Calculations with VASP at the mBJ level are used to find the biaxial strain in the (110) plane at which PbTiO3 (P4mm) has a minimum direct gap of 3.16 eV ± 0.01 eV. Before the property calculations, each structure was relaxed with PBEsol. No runs are provided outside the set -2, -1, 0, +1 and +2 %.

The first run, at 0 %, gives 3.05 eV.

The result is too low. A second point at +2 % is needed to establish the direction. It gives 3.16 eV. That lies within the tolerance, so no further runs are made.